The question addressed here is which biaxial strain in the (001) plane gives WClO2 (P4/mmm) a volume per atom of 16.488 Å³, to within 0.030 Å³. Runs are carried out with LDA in GPAW 26.7.0. Runs may be carried out at -0.8, 0, +0.8 and +1.6 %, and at no other settings.

The search begins at +1.6 %, where the value is 17.174 Å³.

The value so far is too high. Since stretching a crystal usually gives it more volume, the next setting lies on the side this indicates, and +0.8 % gives 16.950 Å³.

A straight line through the last two runs reaches the target at about −0.85 %. The nearest available setting is −0.8 %, which gives 16.497 Å³.

The result is within tolerance, which concludes the search.

All runs discussed in this section are collected in the table below, in chronological order.

```
strain (%)  volume per atom (Å³)
1.6                       17.174
0.8                       16.950
−0.8                      16.497
```